Among 10 crystals of three elements, a crystal with a Sommerfeld coefficient of 6.772 mJ/(K²·mol of atoms), within 0.200 mJ/(K²·mol of atoms), was sought. The Sommerfeld coefficient was calculated for one candidate at a time with PBEsol+DMFT in w2dynamics 1.1.5 on the bands of Quantum ESPRESSO 7.5. Prior to these calculations, the crystal structures were relaxed with PBEsol. DMFT describes the paramagnet at 600 K. Values of the quasiparticle mass enhancement from earlier calculations are collected below for all candidates.

```
candidate,structure,mass enhancement
TaV3C4,Pm-3m,1.2
NbGe3O8,Cmmm,1.2
FeRh2Te4,P-1,2.3
CsVSb,P4/nmm,2.4
GaRu3Ge2,P6/mmm,1.3
BaMoO3,cubic perovskite,1.5
Ti3CoS6,R-3,1.7
LaCo2Ge2,I4/mmm,1.4
ZrGa5Co,P4/mmm,1.1
Cr2PtW,Ama2,1.6
```

The choice of candidates relied on earlier results for crystals of three elements, in which the Sommerfeld coefficient is mostly larger where the quasiparticle mass enhancement is larger. Starting with LaCo2Ge2, the Sommerfeld coefficient comes out as 2.416 mJ/(K²·mol of atoms). To raise the result, a candidate with a larger quasiparticle mass enhancement was selected: FeRh2Te4, with 2.3. It gives 4.662 mJ/(K²·mol of atoms). The result is too low. The next candidate, CsVSb, has a larger quasiparticle mass enhancement (2.4) and gives 6.671 mJ/(K²·mol of atoms). The result matches the target of 6.772 mJ/(K²·mol of atoms) within the tolerance, so this is the crystal sought.